Calculations with PET-OMat-S in UPET were used to find the strain along [0001] under uniaxial stress at which the volume per atom of ZrHf3CN3 (R3m) came to 11.992 Å³, to within 0.006 Å³. Runs were available for -1, -0.5, 0, +0.5 and +1 %, and only for these.

At 0 %, the starting point, the result was 12.018 Å³. The result up to this point was too high, and stretching a crystal usually gives it more volume. The search accordingly moved to -1 %, where the value was 11.962 Å³. The straight line through the last two points crossed the target at about -0.46 %. At -0.5 %, the nearest setting, the result was 11.990 Å³. This was within the tolerance, and the search ended after three runs.